Adjusting the biaxial strain in the (0001) plane to reach a set minimum direct gap in Na2TaNbO6 (R3)

We sought the biaxial strain in the (0001) plane at which the minimum direct gap of Na2TaNbO6 (R3) reaches 6.877 eV to within 0.007 eV, using PBE0@PBE calculations in GPAW. The geometries were taken from earlier relaxations performed with PBE. Runs are available at -1.5, -0.75, 0, +0.75 and +1.5 % and at no other settings.

An initial calculation at +0.75 % returned 6.922 eV. With the value too high and only one run available, the direction was uncertain, so a second calculation was carried out at −0.75 %. It gave 6.993 eV. A linear estimate based on the last two runs places the target near +1.70 %. We therefore calculated at +1.5 %, the closest available setting, and obtained 6.872 eV. The result is within the tolerance, and no further runs were needed. In total the search took three runs.